### Controlling the density of ThGa2 (I4_1/amd) with the biaxial strain in the (001) plane

The question here is at which biaxial strain in the (001) plane the density of ThGa2 (I4_1/amd) comes to 9.448 g/cm³, to within 0.020 g/cm³. Calculations with AM05 in VASP are used to find it. For this question, results are available only for -0.8, 0, +0.8 and +1.6 %.

A first run at 0 % gives a value of 9.556 g/cm³. The result is too high. Physics helps with the next choice here: stretching a crystal usually lowers its density. Following this, we move to +1.6 %, which gives 9.353 g/cm³.

If we draw a straight line through the last two results, it meets the target near +0.85 %. We therefore run at +0.8 %, the closest available setting, and obtain 9.456 g/cm³. This value is close enough to the target, so the search is finished.